Search over biaxial strain in the (001) plane for NiIrGe2 (Pmn2_1). Goal: mean nearest-neighbour distance = 2.409 Å within 0.001 Å. Runs: PET-OMAD-S, UPET 0.3.1. Runs are available only at 0, +1, +2 and +3 %.

Initial setting 0 %, result 2.403 Å. The result is too low, and stretching a crystal usually moves its atoms apart. That points to +2 %, which was run next and gives 2.413 Å.

From a linear fit to the last two runs, target near +1.2 %. Closest setting +1 % gives 2.408 Å. Result 2.408 Å at +1 %, within tolerance. Search ends.